It was to be determined at which thickness of a film with (001) faces the mean nearest-neighbour distance of SiO2 (rutile) comes to 1.6676 Å within 0.0010 Å. Calculations were performed with LAMMPS at the BKS level. Only the settings 5.4, 6.7, 8.1 and 9.4 Å can be used for the runs.

At 5.4 Å, a value of 1.6245 Å was obtained in the first run.

A value below the target was obtained in the first run, which used a setting at one end of the range. The search is therefore continued on the one remaining side, with 8.1 Å. The result is 1.6682 Å.

The tolerance is met, and the search is concluded with two runs in total.